The aim is to identify, among 11 crystals that contain nickel, a crystal with a Young's modulus within 2.0 GPa of 165.6 GPa. The Young's modulus is obtained with EAM in LAMMPS for a single candidate at a time. Previous calculations have established the volume per atom of all candidates. The values are collected in the table that follows.

| candidate | structure | volume per atom (Å³) |
|---|---|---|
| Fe7Ni | Pmmm | 11.45 |
| Fe2CoNi2Pt3 | Fmm2 | 11.95 |
| Fe3Ni7Pt2 | Pmmm | 11.39 |
| FeCo2Ni3 | C2/m | 11.08 |
| FeCo2Ni3 | P4mm | 11.09 |
| Co2Ni4PdPt | P2/m | 11.87 |
| NiCu2Pt | R3m | 12.19 |
| Ni4Pd | C2/m | 11.79 |
| FeNiPdPt | Pmmm | 12.87 |
| Ni2Cu4Pt | R3m | 11.87 |
| Co5Ni2Cu | P3m1 | 11.18 |

The choice follows a trend seen in earlier results for crystals that contain nickel, in which a larger volume per atom mostly goes with a lower Young's modulus.

1. The search begins with Ni2Cu4Pt. Its Young's modulus is calculated to be 145.5 GPa.
2. Since the value is too low, Fe3Ni7Pt2 is calculated next, its volume per atom (11.39 Å³) being smaller. The result is 164.3 GPa.

Its value lies within the tolerance, and this crystal is accordingly the one that was sought. The search required two runs.